Which of 10 films that contain silver has an electron affinity of 4.55 eV, within 0.02 eV? We answer this by calculating one candidate at a time with LDA in GPAW 26.7.0. Structural relaxation was done beforehand, with PBEsol.

Previous calculations provide the band gap of all candidates, and we summarise them in the table that follows.

| candidate | crystal structure | film | band gap (eV) |
|---|---|---|---|
| GaAgTe2(110) | I-42d | 4.5 Å | 1.77 |
| Na2AgH3S3(100) | – | 11 Å, Ag at the surface | 1.49 |
| GaAgSe2(110) | I-42d | 8.4 Å | 1.32 |
| BaTiAg2Se4(001) | I222 | 12.6 Å | 0.68 |
| TaAgO3(11-20) | R-3c | 10.9 Å | 1.73 |
| AgBiTeO(100) | P4/nmm | 8.1 Å | 0.24 |
| AgGaS2(110) | I-42d | 4.0 Å | 2.44 |
| AgBiO2(010) | C2/m | 3.5 Å | 1.85 |
| AgCl(001) | rock salt | 10.9 Å | 0.82 |
| Li3Ag2I5(110) | – | 10 Å, Ag at the surface | 1.59 |

Previous results for films that contain silver suggest a rule we can use here: a larger band gap mostly comes with a smaller electron affinity. We pick candidates accordingly.

For BaTiAg2Se4(001), the first candidate, the electron affinity is 4.60 eV. The value exceeds the target. A candidate with a larger band gap is AgCl(001) (0.82 eV), and its result is 4.88 eV. Against expectation, the value for AgCl(001) moved away from the target. We keep in mind that the band gap is only a rough guide and carry on. We are above the target and go to a larger band gap: the calculation for GaAgSe2(110), with a band gap of 1.32 eV, yields 4.54 eV. Hence this crystal is the one we set out to find, and the search ends.